Among 11 crystals of space group P3m1 that contain arsenic, we look for a volume per atom of 25.77 Å³, within 0.40 Å³. Calculations with SevenNet-l3i5 in SevenNet handle one candidate at a time.

We already know the mean atomic mass of all candidates. Here it is:

```json
[
  {"candidate": "Al2BSb2As", "mean atomic mass (u)": 64},
  {"candidate": "AlGa2As2P", "mean atomic mass (u)": 58},
  {"candidate": "Ga5InSbAs5", "mean atomic mass (u)": 80},
  {"candidate": "Ga5BAs6", "mean atomic mass (u)": 67},
  {"candidate": "Al3SbAsP", "mean atomic mass (u)": 51},
  {"candidate": "GaInSbAs", "mean atomic mass (u)": 95},
  {"candidate": "GaInAs2", "mean atomic mass (u)": 84},
  {"candidate": "Al2InAsN2", "mean atomic mass (u)": 45},
  {"candidate": "GaB2AsN2", "mean atomic mass (u)": 32},
  {"candidate": "In4AsP3", "mean atomic mass (u)": 78},
  {"candidate": "AlGaInAs3", "mean atomic mass (u)": 73}
]
```

For crystals of space group P3m1 that contain arsenic, the mean atomic mass and the volume per atom tend to rise together. Earlier results show that a higher mean atomic mass mostly means a larger volume per atom. The search follows that hint. First up is Al2InAsN2, with a result of 16.07 Å³. The result falls short. We turn to a crystal with a higher mean atomic mass: Ga5InSbAs5, at 80 u. Its result is 25.76 Å³. It lies within the tolerance, so this is the crystal that was sought. The search took two runs.